The task is to find the biaxial strain in the (0001) plane at which InAgAsCl (P3m1) has a strain normal to the plane of -1.62 %, within 0.20 %, using r2SCAN in the unnamed code. Calculations are available only at the following settings: -2, -1, +1 and +2 %.

At -1 %, the first run yields 0.86 %. The result is too high, and because a crystal that is stretched in a plane usually gets thinner across it, the next setting is +1 %. It yields -0.86 %. Drawing a straight line through the last two results puts the target near +1.9 %. At +2 %, the nearest setting, the value is -1.71 %. This is within the tolerance, which ends the search after three runs.